We want a crystal with a Fermi velocity of 6.35 ×10⁵ m/s, to within 0.30 ×10⁵ m/s, from a list of 11 crystals of space group P6_3/mmc. The calculations, with PW91 in FLEUR MaX-R8.1, go one candidate at a time. The atomic positions and cell shapes come from an earlier relaxation with PBEsol, a different method from the one used for the values themselves. The mean atomic mass needs no new calculation, since it is known for every candidate. Here it is.

| candidate | mean atomic mass (u) |
|---|---|
| Co | 58.93 |
| Ni | 58.69 |
| FeGe | 64.24 |
| AlC | 19.50 |
| In | 114.82 |
| TaC | 96.48 |
| Cu | 63.55 |
| InC | 63.42 |
| Au | 196.97 |
| CoSi | 43.51 |
| NbC | 52.46 |

Previous results for crystals of space group P6_3/mmc point to a pattern. Those with a higher mean atomic mass tend to have a higher Fermi velocity, and this pattern steers the search.

For AlC, tried first, the Fermi velocity is 4.81 ×10⁵ m/s. Too low, so we move to a higher mean atomic mass. The choice is NbC, whose mean atomic mass is 52.46 u, and its result is 5.89 ×10⁵ m/s. A linear estimate from the two latest results suggests a mean atomic mass of roughly 66.50 u. Among those not yet tried, FeGe is nearest, with 64.24 u. Its result is 2.74 ×10⁵ m/s. Against expectation, the result for FeGe is further from the target than before. The mean atomic mass is only part of the story, and the search proceeds. Since the value falls short, the search moves to In, whose mean atomic mass of 114.82 u is higher. It gives 10.46 ×10⁵ m/s. Joining the last two results with a straight line points to a mean atomic mass near 87.89 u. The closest remaining candidate is TaC, at 96.48 u, which yields 6.18 ×10⁵ m/s. The target of 6.35 ×10⁵ m/s has now been reached closely enough, and this crystal ends the search after five runs.